To find a crystal with a maximum zone-centre phonon frequency without LO shift of 458.20 cm⁻¹ (within 10.00 cm⁻¹) among 12 crystals that contain hafnium, I ran PET-OMAD-S calculations in UPET, one candidate after another.

The candidates' volumes per atom, from calculations done earlier, are set out in this table:

```
candidate	structure	volume per atom (Å³)
HfTa2MoC4	Pmm2	11.04
HfNb2C3	C2/m	11.38
HfTiMo2C4	C2/m	10.57
HfWO4	Cmmm	11.82
HfTa2C3	I4/mmm	11.31
Zr2HfNbN4	P-6m2	11.28
HfIn3N4	Pm-3m	12.49
ZrHf2TiSi4	Pmm2	16.63
Hf2W2PbS6	P4/mmm	19.07
Hf3Nb2CN4	R-3m	11.18
ZrHfO4	P-4m2	10.98
ZrHfRe2Si2	Amm2	15.61
```

I chose candidates with one trend in mind: in earlier results for crystals that contain hafnium, those with a larger volume per atom tend to have a lower maximum zone-centre phonon frequency without LO shift. For Hf2W2PbS6, the first candidate, the maximum zone-centre phonon frequency without LO shift came out as 388.60 cm⁻¹. Since the result is below the target, I picked ZrHf2TiSi4, whose volume per atom is smaller, at 16.63 Å³. It came out at 369.28 cm⁻¹. ZrHf2TiSi4 went the wrong way, contrary to the rule of thumb, which shows that the volume per atom is not the whole story. Being below the target, this pointed towards a smaller volume per atom, so I took ZrHfRe2Si2 next, with a volume per atom of 15.61 Å³, and got 463.50 cm⁻¹. This crystal fits the target, so no further candidates needed checking.